This brief searches 12 crystals of space group Imm2 for one whose density of states near the Fermi level is 0.430 states/eV per atom, to within 0.010 states/eV per atom. Each candidate is calculated in turn with PBEsol, using SIESTA.

For each candidate, the volume per atom is already available from earlier calculations.

```
candidate	volume per atom (Å³)
VCrP2	12.48
HfTiNbN3	10.51
Hf2CoRu2Si4	15.42
CoNiPdSi6	13.77
SrZn2Si2	18.73
Nb2CN	10.99
Ge3Sn4Pb3	33.56
CaZn2Si2	17.59
Al2InAs2N	19.85
Zn2SnTeSe2	22.74
HfTi2CN2	10.37
BaZn2Si2	19.91
```

Earlier results indicate that, for crystals of space group Imm2, the density of states near the Fermi level is mostly lower where the volume per atom is larger. The choice of candidates follows this pattern.

Calculating BaZn2Si2 first gives a density of states near the Fermi level of 0.236 states/eV per atom. Too low. A smaller volume per atom should help, so Nb2CN (10.99 Å³) comes next and yields 0.427 states/eV per atom. This crystal meets the target within the tolerance, which ends the search after two runs.